We searched for the thickness of a film with (10-10) faces that brings the minimum direct gap of ZnSe (wurtzite) to 1.600 eV within 0.030 eV, calculating each setting with PBEsol in VASP. Calculations are available only at 3.5, 6.9, 10.4 and 13.8 Å, so the answer is limited to these settings.

Starting at 6.9 Å, we obtain 1.845 eV.

The value is above the target, but a single run gives no direction, so we tried 13.8 Å next and obtained 1.595 eV. The result falls within the tolerance, so no further runs are needed. In total the search took two runs.